Target: a density of 2.6 g/cm³, within 0.2 g/cm³. The candidates are 10 crystals that contain sulfur. Their density is calculated one by one with PBEsol in GPAW. Each candidate's mean atomic mass is given in the following table.

| candidate | structure | mean atomic mass (u) |
|---|---|---|
| TiS | I4_1md | 40.0 |
| Mn2TeS | P3m1 | 67.4 |
| TaNb2SbC2S2 | Pmm2 | 72.1 |
| Ge3SnS4 | Cm | 58.1 |
| SnPb5S6 | C2/m | 112.3 |
| MnBeSeS | Pmm2 | 43.7 |
| NaLi5S6 | Amm2 | 20.8 |
| CsLuSeS | P2/m | 104.7 |
| TiS2 | I-42d | 37.3 |
| Na2SrGeS4 | I-42m | 41.8 |

Among crystals that contain sulfur, a higher mean atomic mass mostly goes with a higher density. Earlier results show this. The choice of candidate follows from it.

The search starts with SnPb5S6. The result is 7.4 g/cm³. That is too high. The next candidate has a lower mean atomic mass. It is Na2SrGeS4, with a mean atomic mass of 41.8 u. It gives 2.9 g/cm³. Drawn straight through the last two results, the line meets the target near 37.1 u in mean atomic mass. TiS2 comes nearest of the rest, at 37.3 u. The value is 2.6 g/cm³. This is the crystal sought. The search is complete.